# The in-plane stress of Cd4Te3Se (P-43m) as a function of biaxial strain in the (111) plane: locating a target value

We look for the biaxial strain in the (111) plane that brings the in-plane stress of Cd4Te3Se (P-43m) to −1.1 GPa, allowing a tolerance of 0.2 GPa. The calculations use PET-OMAD-S in UPET 0.3.1. Since calculations could be done at -3, -1.5, +1.5 and +3 % only, the question must be answered among these values.

The search opens with a run at +1.5 %, which gives 1.1 GPa. With the value too high, the relevant fact is that more stretching needs more tensile stress. Accordingly the next run uses −1.5 %, giving −1.1 GPa. That settles it: −1.5 % gives −1.1 GPa, close enough to −1.1 GPa.